Here we search for the biaxial strain in the (010) plane that brings the volume per atom of W3MoTe8 (Imm2) to 26.2 Å³, to within 0.1 Å³. Each trial is a calculation with r2SCAN+rVV10 in VASP 6.6.1. Only -2, -1, 0, +1 and +2 % are available as settings for the runs, and any answer must be chosen from among them.

We begin with a first run at +2 %, which gives 26.6 Å³. Since the result so far is too high and since stretching a crystal usually gives it more volume, the sensible next step is +1 %. Running it gives 26.2 Å³. This is close enough to 26.2 Å³ to count as a match, so no further runs are needed. In total we made two runs.